## Minimum optical phonon frequency of CaH2 (fluorite) as a function of pressure

For CaH2 (fluorite), the pressure is varied until the minimum optical phonon frequency lies within 4 cm⁻¹ of 765 cm⁻¹. The minimum optical phonon frequency at each setting is calculated with PBEsol in GPAW 26.7.0. Runs are available only at 0, 1.5, 3 and 4.5 GPa.

Run 1 at 0 GPa: 701 cm⁻¹. With the first run at an end of the range and its result too low, the remaining candidates lie on one side. 3 GPa is run next and gives 763 cm⁻¹. This is within the tolerance, and the search ends.